Problem: which of 9 crystals of space group Cmmm has a mean nearest-neighbour distance of 2.5510 Å, within 0.0400 Å? I calculate the mean nearest-neighbour distance with mBEEF in VASP, one candidate at a time. Below is the mean atomic mass of every candidate, known before the search.

```
candidate  mean atomic mass (u)
IrWO4                        73
Sn4TeSe3                    105
NbRe                        140
NbW                         138
TaGe                        127
IrRuO4                       60
NbMo                         94
TaNb                        137
VIrO4                        51
```

In earlier results for crystals of space group Cmmm, the mean nearest-neighbour distance is mostly larger when the mean atomic mass is higher. This tells me which candidate to try.

My first choice is NbRe, which gives 2.7226 Å. The result is above the target. Next I try TaGe, whose mean atomic mass is lower (127 u), and obtain 2.5761 Å. With this I have found the crystal for the target of 2.5510 Å after two runs.